# Adjusting biaxial strain in the (001) plane to reach a target volume per atom in FeNi3 (Cu3Au type)

We want the biaxial strain in the (001) plane at which FeNi3 (Cu3Au type) has a volume per atom of 11.050 Å³, to within 0.030 Å³. The runs below use MEAM in LAMMPS 22 Jul 2025. For this question, the choice is limited to -4.5, -3, -1.5 and 0 %, since those are the only settings at which runs are possible.

A first calculation at -3 % returns 10.864 Å³.

At this point the result is too low. It is known that stretching a crystal usually gives it more volume. Following that, the next run uses -1.5 %, and the value there is 11.041 Å³.

That meets the target within the tolerance, which ends the search after two runs.